Finding the pressure that gives SnTe (rock salt) a set lattice parameter a

Target: a lattice parameter a of 6.280 Å for SnTe (rock salt), within 0.010 Å. Calculations with MACE-MPA-0 in MACE 0.3.16 search over pressure. Runs can be made at 0, 1.5, 3 and 6 GPa and at no other settings.

At 6 GPa, the result is 6.141 Å. So far the result is too low, and pressure usually shortens the lattice parameters. The search therefore moves to 3 GPa: 6.250 Å.

On a straight line through the last two points, the target lies at about 2.2 GPa. A run at the nearest setting, 1.5 GPa, gives 6.318 Å. The target of 6.280 Å lies between the results for 1.5 GPa and 3 GPa, the two neighbouring settings, and is matched by neither within tolerance, so no setting is found. 3 GPa is closest, with 6.250 Å. A linear estimate between them gives about 2.3 GPa.

Table of runs, in order of execution:

\begin{tabular}{lr}
\hline
pressure (GPa) & a (Å) \\
\hline
6 & 6.141 \\
3 & 6.250 \\
1.5 & 6.318 \\
\hline
\end{tabular}